### Identifying a crystal of specified volume per atom among crystals of three elements

This search examines 12 crystals of three elements for a volume per atom of 9.27 Å³, with a tolerance of 0.70 Å³. Each candidate is calculated individually with PBE+D3, using VASP.

As a basis for the selection, the table lists the previously known mean atomic mass of each candidate.

| candidate | structure | mean atomic mass (u) |
|---|---|---|
| Sr2CdP2 | Ibam | 69.92 |
| Ga2SeS | R3m | 62.62 |
| InBP2 | R3m | 46.89 |
| Mg4ZnO5 | Immm | 24.26 |
| CsRb3H4 | Pm-3m | 49.17 |
| MgGeN2 | P3m1 | 31.24 |
| Cd3Br4F2 | I4/mmm | 77.20 |
| SnSeS | P3m1 | 76.58 |
| Mg4HgO5 | Immm | 37.78 |
| AlBP2 | P-4m2 | 24.93 |
| CsCuCl3 | cubic perovskite | 60.56 |
| Ga2SbN | P3m1 | 68.80 |

Earlier results for crystals of three elements show that those with a higher mean atomic mass mostly have a larger volume per atom. This guides the choice of candidates.

MgGeN2 is calculated first. Its volume per atom is 12.09 Å³.

Since the result is too high, the search moves to a lower mean atomic mass. The candidate Mg4ZnO5, whose mean atomic mass is 24.26 u, gives 9.45 Å³.

Accordingly, this is the crystal sought, and the search is concluded.